This part looks for the strain along [100] under uniaxial stress that gives Zr2Pb4Sb2O13 (Imm2) a minimum direct gap of 4.08 eV, within 0.01 eV. All runs use PBE0@PBE in GPAW 26.7.0. The crystal structures used here had been relaxed beforehand with r2SCAN. We can only run the calculation at -3.6, -2.4, -1.2 and 0 %.

The starting point is 0 %, with a result of 4.23 eV.

A first run at the outermost setting gave a value that was too high. The only way to go from there is toward the other end, so we tried -1.2 % next and got 4.21 eV.

The last step went the right way but not far enough, so we go further, to -3.6 %. That gives 4.09 eV.

This meets the target of 4.08 eV within the tolerance, so no further runs are needed.